ZrHfSe2S2 (single layer): setting the mean nearest-neighbour distance by means of the biaxial strain in its plane

A search was made for the biaxial strain in its plane at which the mean nearest-neighbour distance of ZrHfSe2S2 (single layer) equals 2.5829 Å to within 0.0010 Å, using PBEsol as implemented in GPAW. Only the settings -2, -1, 0, +1 and +2 % can be examined, as the runs are restricted to these values.

Starting at -1 %, the calculation gives 2.5636 Å. It is known that stretching a crystal usually moves its atoms apart. As the result so far was too low, the search continued with 0 %, yielding 2.5711 Å. According to a linear estimate from the last two runs, the target lies near +1.6 %. At +2 %, the nearest setting available, the calculation yields 2.5858 Å. With the target enclosed by the runs at 0 % and +2 %, the search continues at +1 %, where the value is 2.5784 Å. The search ended without a suitable setting. The target of 2.5829 Å lies between the results for the neighbouring settings +1 % and +2 %, but neither comes within the tolerance. The closer of the two is +2 %, with 2.5858 Å, and a straight line between the two results reaches the target at about +1.6 %.

The following table gathers all of the runs described above, arranged in the order in which they were made.

```
strain (%),mean nearest-neighbour distance (Å)
-1,2.5636
0,2.5711
2,2.5858
1,2.5784
```